Target: a volume per atom of 24.814 Å³ ± 0.030 Å³ for Ge7Sn (Cm). The setting varied is pressure, and each run is a GFN1-xTB calculation in tblite. The available settings are limited to 0, 0.5, 1 and 2 GPa.

A first calculation at 0 GPa returns 25.175 Å³. The current value is too high, and pressure lowers the volume per atom. The search therefore continued with 1 GPa, which produced 24.822 Å³. That lies close enough to 24.814 Å³, and the search stops after two runs.